The search covers 11 crystals of space group Pm, with a target longitudinal speed of sound of 2.7 km/s and a tolerance of 0.1 km/s. The longitudinal speed of sound of one candidate at a time is calculated with LDA in CP2K. Previously calculated values of mean nearest-neighbour distance are as follows.

| candidate | mean nearest-neighbour distance (Å) |
|---|---|
| ZnSnTeSe | 2.540 |
| AlGa2InSb4 | 2.645 |
| Bi3Sb | 2.987 |
| GeSnS2 | 2.462 |
| Al2GaInSb2As2 | 2.512 |
| HgSnTeSe | 2.843 |
| Al2GaInSb4 | 2.651 |
| Ge2TeSe | 2.657 |
| Al2In2SbP3 | 2.454 |
| Al2Ga2SbP3 | 2.379 |
| Cd4Te2SeS | 2.611 |

In earlier results for crystals of space group Pm, the longitudinal speed of sound is mostly lower when the mean nearest-neighbour distance is larger. This relation is used to select the next candidate.

1. First, Cd4Te2SeS is calculated. Its longitudinal speed of sound is 3.5 km/s.
2. The result is too high. The next candidate, Ge2TeSe, has a larger mean nearest-neighbour distance (2.657 Å) and gives 3.8 km/s.
3. With Ge2TeSe, the result moved away from the target instead of toward it. The mean nearest-neighbour distance evidently does not account for everything, and the search continues. With the result too high, the search turns to a larger mean nearest-neighbour distance. HgSnTeSe, with 2.843 Å, gives 2.9 km/s.
4. Since the value exceeds the target, a crystal with a larger mean nearest-neighbour distance is chosen next. This is Bi3Sb, at 2.987 Å, which gives 2.7 km/s.

The result agrees with the target of 2.7 km/s within the tolerance. The search ends with this crystal.